**Finding the share of Ni replaced by Co that gives FeNi3 (Cu3Au type) a set net spin moment per atom**

Target: a net spin moment per atom of 1.6 μB for FeNi3 (Cu3Au type), within 0.1 μB. Calculations with PBE in the unnamed plane-wave code search over share of Ni replaced by Co. The search is limited to runs at 0, 33.3, 66.7 and 100 %.

Run one: 0 %, with 1.2 μB.

The first run used the extreme setting and gave a value that is too low, so only settings on one side remain. The next is 33.3 %, which gives 1.4 μB.

A straight line through the last two runs reaches the target at about 67 %. The nearest available setting, 66.7 %, gives 1.6 μB.

That is close enough to 1.6 μB, within tolerance, so no further run is made.